Here's the question: at which number of layers does the minimum direct gap of GaS (R3m) reach 2.067 eV, to within 0.050 eV? We answer it with LDA calculations in GPAW. These calculations start from structures relaxed earlier with another method, namely PBE+D3(BJ). The runs available to us cover 1, 2, 3 and 4 layers, and nothing in between.

First we try 4 layers, which gives 1.655 eV. Because the first run used an extreme setting and undershot, every remaining candidate lies on the same side. Next up is 3 layers, and it comes out at 1.783 eV.

That went the right way but not far enough, so we go on to 2 layers, which gives 2.039 eV. Close enough to 2.067 eV, and the search ends after three runs.

Below is every run from the steps above, kept in the order they happened.

| layers | minimum direct gap (eV) |
|---|---|
| 4 | 1.655 |
| 3 | 1.783 |
| 2 | 2.039 |